**Thickness of a film with (110) faces as a route to a target minimum direct gap in InP (zinc blende)**

Calculations with PBE in VASP 6.6.1 serve to find the thickness of a film with (110) faces that brings the minimum direct gap of InP (zinc blende) to 1.8 eV, to within 0.1 eV. Calculations are available only at 4.2, 8.4, 12.6 and 16.9 Å, so the answer must be chosen from these settings.

A first calculation at 16.9 Å yields 0.9 eV.

The opening run, at the outermost setting, returned a value that is too low. The remaining candidates all lie on one side of it, so 8.4 Å follows, with a result of 1.2 eV.

A further step in the same direction, to 4.2 Å, gives 1.8 eV, the last one having fallen short of the target.

The result is within the tolerance, which ends the search after three runs.